Setting the pressure for a given lattice parameter b of Al3InAs2P2 (Pmm2)

The lattice parameter b of Al3InAs2P2 (Pmm2) is to be brought to 4.019 Å, within 0.001 Å, by choice of the pressure. Runs at several settings are calculated with GFN1-xTB in tblite 0.8.0. No settings other than 0, 0.5, 1 and 1.5 GPa are accessible for the runs.

First, 0 GPa is tried. This gives 4.037 Å. Because pressure usually shortens the lattice parameters, a value that is too high indicates on which side the next setting should lie. The setting 0.5 GPa was taken and yielded 4.028 Å. A straight line through the last two runs reaches the target at about 1.00 GPa. The nearest available setting, 1 GPa, gives 4.019 Å. With this, the target of 4.019 Å is met within the tolerance, and the search is ended.